Using VASP with PBEsol, I determine which of 9 crystals that contain manganese has a density of 17.50 g/cm³, to within 0.20 g/cm³, by calculating one candidate after another. I use the known mean atomic mass of each candidate, given in this table:

```json
[
  {"candidate": "Ca2MnNiO6", "structure": "P4/mmm", "mean atomic mass (u)": 29},
  {"candidate": "MnCoNi5Pd", "structure": "Pmm2", "mean atomic mass (u)": 64},
  {"candidate": "Mn3FeNi4", "structure": "P4/mmm", "mean atomic mass (u)": 57},
  {"candidate": "MnAs4", "structure": "P-1", "mean atomic mass (u)": 71},
  {"candidate": "Y2Mn2S3O3", "structure": "P-4m2", "mean atomic mass (u)": 43},
  {"candidate": "TiVMnCu", "structure": "P4mm", "mean atomic mass (u)": 54},
  {"candidate": "Na2Mn2AsP", "structure": "P4mm", "mean atomic mass (u)": 44},
  {"candidate": "CaMnO2", "structure": "Pmmm", "mean atomic mass (u)": 32},
  {"candidate": "MnAu5", "structure": "Cmmm", "mean atomic mass (u)": 173}
]
```

Among crystals that contain manganese, a higher mean atomic mass has mostly gone with a higher density in earlier results. I let this guide my choice. I start with Y2Mn2S3O3. Its density comes out as 4.60 g/cm³. Since the result falls short of the target, I choose MnAu5, with a higher mean atomic mass of 173 u. It yields 17.37 g/cm³. The result is close enough to 17.50 g/cm³, so this crystal is my answer.